### The volume per atom across crystals that contain beryllium: a search for one value

The task: find, among 14 crystals that contain beryllium, a crystal whose volume per atom is 9.80 Å³, within 0.60 Å³. Each candidate gets its own PBE calculation in VASP 6.6.1. We already know the mean atomic mass of every candidate, as the table shows.

| candidate | structure | mean atomic mass (u) |
|---|---|---|
| BeH2 | I-43m | 3.68 |
| Be5H | P-62m | 7.68 |
| Be2Pd | I4/mcm | 41.48 |
| BeOs | rock salt | 99.62 |
| MgBe2I6 | R-3 | 89.30 |
| Be3CdTe4 | P1 | 81.23 |
| BeSe | F-43m | 43.99 |
| Be3Mo | Pm-3n | 30.75 |
| Be3Se2S | Imm2 | 36.17 |
| BeS | wurtzite | 20.54 |
| PrBe3Si | P6_3/mmc | 39.21 |
| Mg3Be | I4/mmm | 20.48 |
| BeCdCu3 | P6/mmm | 62.41 |
| TbBe2H2 | P6/mmm | 35.79 |

Earlier results on crystals that contain beryllium point to a trend: where the mean atomic mass is higher, the volume per atom is mostly larger. This trend guides the choice.

1. The first candidate is BeOs. It gives 11.54 Å³.
2. The value is too high. Next comes MgBe2I6, whose mean atomic mass of 89.30 u is lower, and it gives 39.64 Å³.
3. The result for MgBe2I6 moves away from the target, against the rule of thumb, so the mean atomic mass does not decide everything. We need a lower value, so we choose BeH2, with a lower mean atomic mass of 3.68 u. Its result is 10.20 Å³.

The result lies within the tolerance of the target, which makes this the crystal we seek.